At what share of Sn replaced by Ti does the density of SnO2 (Pa-3) reach 6.2 g/cm³, within 0.2 g/cm³? Calculations with rigid-ion Morse in LAMMPS answer the question. The calculations could be run only at 0, 25, 50, 75 and 100 %.

We start at 25 %. The result is 6.8 g/cm³. The value is too high. One run cannot tell us the direction, so we try 0 % next. The result is 7.5 g/cm³.

A straight line through the last two runs reaches the target at about 46 %. The nearest available setting is 50 %, which gives 6.1 g/cm³. This meets the target closely enough, and the search ends.